### Finding a crystal with a given band gap among crystals that contain silicon

This search covers 15 crystals that contain silicon. The target band gap is 5.709 eV, with a tolerance of 0.200 eV. One candidate at a time is calculated with PW91, using ABINIT 10.8.3. The geometries come from an earlier relaxation with PBE, a separate method. The following table gives one known value per candidate, the mean atomic mass.

| candidate | mean atomic mass (u) |
|---|---|
| SiO2 (Cc) | 20.0 |
| Sc2Si2O7 (C2/m) | 23.5 |
| SiO2 (P3_221) | 20.0 |
| Ir2Si3 (P-3m1) | 93.7 |
| Pt2Si3 (P-3m1) | 94.9 |
| Si6SnC (R3m) | 37.4 |
| SnSiO4 (P-42_1m) | 35.1 |
| Hf3Si3N8 (R3) | 52.3 |
| Si7PbC8 (P3m1) | 31.2 |
| TiSiO4 (P-42_1m) | 23.3 |
| ZrPtSi (Pnma) | 104.8 |
| SiCO4 (C2) | 17.3 |
| SiC (NiAs type) | 20.0 |
| CaSi (Cmcm) | 34.1 |
| Y2Si2O7 (C2/m) | 31.5 |

Earlier results for crystals that contain silicon help here. In them, mean atomic mass and band gap mostly move in opposite directions. The choice of candidate follows from this.

The search begins with Pt2Si3, which gives 0.000 eV.

The value is too low. We therefore choose a crystal with a lower mean atomic mass. That crystal is SiO2 (Cc), with 20.0 u. It gives 5.626 eV.

This value is close enough to 5.709 eV. The search is complete after two runs.